Goal: find the biaxial strain in the (0001) plane that brings the density of Ga2TeSe (R3m) to 5.361 g/cm³ within 0.007 g/cm³, using PBE+D3(BJ) calculations in GPAW 26.7.0. Only the following settings can be run: -1.5, -1, -0.5 and 0 %.

At 0 % the result is 5.279 g/cm³.

Status: the value is too low. From physics, stretching a crystal usually lowers its density. I therefore ran -0.5 % next, which returned 5.313 g/cm³.

The straight line through the last two results meets the target at about -1.21 %. At -1 %, the closest setting, the result is 5.348 g/cm³.

That step went the right way but not far enough, so I moved on to -1.5 %. It gives 5.384 g/cm³.

Conclusion: no available setting gives 5.361 g/cm³ within tolerance. The results for -1.5 % and -1 %, which sit next to each other, fall on either side of it. -1 % comes closest with 5.348 g/cm³. Interpolating linearly between the two, I expect the target at about -1.18 %.